The question here: at what biaxial strain in the (0001) plane does the mean nearest-neighbour distance of Al7Sb2As2P3 (R3m) reach 2.362 Å, within 0.002 Å? We answer it with GFN1-xTB calculations in tblite. Only the settings -4.5, -3, -1.5 and 0 % can actually be computed here.

Our first calculation is at 0 %, and it gives 2.402 Å.

The current value is too high. From physics, stretching a crystal usually moves its atoms apart, so the search moves on to -3 %. The result is 2.374 Å.

A linear estimate from the last two points puts the target near -4.3 %, so we run at -4.5 %, the closest setting, and get 2.361 Å.

This is within the tolerance, and no further runs are needed.